# The biaxial strain in the (010) plane required for a chosen effective electron mass in ZrHf2TiO8 (Cm)

Our task is to locate the biaxial strain in the (010) plane that brings the effective electron mass of ZrHf2TiO8 (Cm) to 1.101 mₑ, within 0.010 mₑ, by means of r2SCAN calculations in VASP. The search is restricted to the settings at which runs can be performed, namely -3, -2, -1 and 0 %.

A first calculation at 0 % gives a value of 1.180 mₑ. The first run was made at the extreme setting, and the value obtained is too high. Only settings on one side remain, so -1 % is taken next. It gives 1.108 mₑ. This lies within the tolerance of the target, and the search ends here after two runs.